## Searching among crystals of space group P3m1 that contain sulfur for a target band gap

The question in this section is which of 14 crystals of space group P3m1 that contain sulfur has a band gap of 1.169 eV, to within 0.050 eV. The band gap was calculated one candidate at a time with GLLB-SC in GPAW 26.7.0. Prior to the calculations reported here, each structure was relaxed with PBE+D3(BJ).

The following table lists the known mean atomic mass of each candidate.

| candidate | mean atomic mass (u) |
|---|---|
| W4TeS7 | 91 |
| W2TeS3 | 99 |
| Ga4Se3S | 68 |
| Hf5Se4S6 | 93 |
| HfSn3Se6S2 | 89 |
| ZrHfSn2Se2S6 | 71 |
| Ga3InS4 | 57 |
| Mo4Se7S | 81 |
| W3MoSe6S2 | 99 |
| Ga8Te2Se5S | 77 |
| ZnPbSeS | 96 |
| ZrSeS | 67 |
| Ga8Se7S | 71 |
| HfSnSe2S2 | 87 |

Earlier results for crystals of space group P3m1 that contain sulfur show that those with a higher mean atomic mass mostly have a smaller band gap, and this was used to guide the choice of candidates. I began with Hf5Se4S6, which gives 0.759 eV. The result falls short of the target, so Ga8Te2Se5S was chosen for its lower mean atomic mass (77 u). It gives 0.793 eV. Since the result is too low, I moved to ZrSeS, whose mean atomic mass is lower at 67 u, and this gives 1.200 eV. This is close enough to 1.169 eV to meet the tolerance, so this crystal is the one that was wanted.